## Setting the band gap of AlCuO2 (P6_3/mmc) through the pressure

I looked for the pressure at which the band gap of AlCuO2 (P6_3/mmc) reaches 2.18 eV, within 0.01 eV, by calculating it with PBE in FLEUR. Before these calculations, I relaxed all structures with PBEsol. Only 0, 4, 8 and 12 GPa can be used as settings.

Starting at 0 GPa, I obtain 1.97 eV. The value from the first run, taken at an end of the range, was too low. The settings left to try all lie on the same side of it. Of these, 8 GPa is next, with a result of 2.12 eV. A straight line through the last two runs reaches the target at about 11.2 GPa. The nearest available setting is 12 GPa, which gives 2.18 eV. This is within the tolerance of the target, so I stopped the search here.